Task: find the pressure at which Ti2Cd2P3Cl3 (C2/m) has a volume per atom of 18.673 Å³ (tolerance 0.100 Å³). Method: PET-OMat-S+D3(BJ), in UPET 0.3.1. Only the settings 0, 1.5, 3, 4.5 and 6 GPa are available for calculation.

The first run is at 0 GPa and gives 20.463 Å³.

The value so far is too high. Since pressure lowers the volume per atom, the next setting is 1.5 GPa, on the side this indicates. It gives 19.730 Å³.

The last two runs, joined by a straight line, put the target near 3.7 GPa. Run at 3 GPa, the closest available: 19.126 Å³.

By a straight line through the last two points, the target lies at about 4.1 GPa. Next run at 4.5 GPa, the nearest possible setting, gives 18.611 Å³.

The target is 18.673 Å³, and this result is within the tolerance. Total: four runs.